The search covers 13 crystals of space group P3m1 and stops at one whose density is 5.19 g/cm³, within 0.30 g/cm³. Calculations use r2SCAN in VASP 6.6.1, one candidate per run.

The mean atomic mass of each candidate is already known and is listed below.

| candidate | mean atomic mass (u) |
|---|---|
| Hg6Se5S | 135.9 |
| Hf2VCN2 | 74.7 |
| MgCd2S3 | 57.6 |
| HfVWC3 | 74.9 |
| CoNiRuSi6 | 43.0 |
| SiGeC | 37.6 |
| Si2Ge | 42.9 |
| Cd2HgTe3 | 134.7 |
| MgBeCd2Te4 | 96.1 |
| Ga5InSb6 | 99.5 |
| InAgSn | 113.8 |
| Ti3Al2Mo3C4 | 44.5 |
| AlInBiAs | 106.4 |

Among crystals of space group P3m1, a higher mean atomic mass mostly goes with a higher density, according to earlier results. This guides the choice of candidates.

Calculation of Si2Ge comes first and gives 3.41 g/cm³.

The result is too low, so the next candidate has a higher mean atomic mass: Hf2VCN2, with 74.7 u. It gives 11.40 g/cm³.

The linear estimate from the last two results is a mean atomic mass of about 50.0 u. The closest remaining candidate is Ti3Al2Mo3C4, with 44.5 u. It gives 5.95 g/cm³.

With the value too high, CoNiRuSi6 follows, with a lower mean atomic mass of 43.0 u. It yields 5.34 g/cm³.

This crystal meets the target of 5.19 g/cm³, found after four runs.